The aim is to find the strain along [110] under uniaxial stress at which Zr3HfO8 (I-42m) has a transverse strain of 0.317 %, to within 0.060 %. I use PET-MAD-S 1.6 in UPET. I can run calculations only at the following settings: -2, -1, +1 and +2 %.

Run one, at +2 %: -0.608 %. So far the result is too low. Because a crystal that is stretched in one direction usually shrinks across it, the next run used -1 %. It gives 0.328 %. This meets the target within the tolerance, which ends the search after two runs.